**Finding the biaxial strain in the (0001) plane for a set mean nearest-neighbour distance in VSeS (P3m1)**

This entry finds the biaxial strain in the (0001) plane at which the mean nearest-neighbour distance of VSeS (P3m1) reaches 2.3808 Å, within 0.0020 Å. Calculations with PBE+D3(BJ) in VASP supply each value. Only the settings -2, -1, 0, +1 and +2 % are available for this search.

The initial setting is 0 %, and the result is 2.3962 Å. The value so far is too high. Since stretching a crystal usually moves its atoms apart, the search moves to −1 %, which gives 2.3886 Å. A linear estimate from the last two runs puts the target near −2.0 %. The run at −2 %, the closest setting available, gives 2.3807 Å. This meets the target of 2.3808 Å within the tolerance, so no further run follows.